### The density of LuF3 (P-3m1) as a function of pressure

Calculations with PBEsol in VASP serve to find the pressure that brings the density of LuF3 (P-3m1) to 7.86 g/cm³, to within 0.04 g/cm³. Calculations are available only at 0, 4, 8 and 12 GPa, so the answer must be chosen from these settings.

The first run, at 12 GPa, gives 8.07 g/cm³. Because pressure raises the density, a value that is too high calls for a move to 8 GPa. That setting gives 7.84 g/cm³. The result is within the tolerance, which ends the search after two runs.